Determination of the pressure at which BiSe (rock salt) attains a prescribed lattice parameter a

The task is to find the pressure at which the lattice parameter a of BiSe (rock salt) reaches 6.0586 Å, within 0.0050 Å. This is answered by calculations with rSCAN in VASP. Only the settings 0, 1, 2 and 3 GPa are available for the runs.

The search begins at 1 GPa, where the result is 6.0917 Å. The result so far is too high, and since pressure usually shortens the lattice parameters, the setting 2 GPa is the appropriate next step. It gives 6.0616 Å. This is within the tolerance, and the search ends here.